The aim is to find the share of Ga replaced by In at which AlGaAsP (R3m) has a density of 3.92 g/cm³, to within 0.02 g/cm³. I use PBEsol in Quantum ESPRESSO. I can run calculations only at the following settings: 0, 33.3, 66.7 and 100 %.

My first run is at 33.3 %. It gives 4.05 g/cm³.

That is too high, and one run does not show which way to go, so I try 0 %. It gives 3.92 g/cm³. It matches the target of 3.92 g/cm³ within the tolerance. Search complete.